To identify which of 11 crystals of three elements has a band gap of 3.5 eV within 0.1 eV, we compute the band gap of individual candidates sequentially with PBEsol in VASP.

The following table gives the formation energy of the candidates, taken from previous calculations.

| candidate | formation energy (eV/atom) |
|---|---|
| InCuAu2 (Pmmm) | -0.0941 |
| ZnGeO2 (Pm) | -1.2202 |
| PdPtS4 (Pca2_1) | -0.2278 |
| SnSiO4 (Pnc2) | -2.1673 |
| NiPtGe (Pmn2_1) | -0.3299 |
| SrTiO3 (Amm2) | -3.2847 |
| MgZn4Se5 (R3m) | -0.7657 |
| Fe2Co3Pd (P3m1) | 0.1120 |
| BiOF (R-3m) | -1.8671 |
| KNbO3 (C2/m) | -2.5534 |
| AlCuAg (R3m) | -0.0478 |

As earlier results for crystals of three elements show, candidates whose formation energy is higher usually have a band gap that is smaller. The search is steered by this trend. The first candidate is NiPtGe, with a calculated band gap of 0.0 eV. The value lies below the target. The next candidate, KNbO3, has a lower formation energy of -2.5534 eV/atom and gives 3.5 eV. Accordingly, this is the crystal in question, and the search ends here.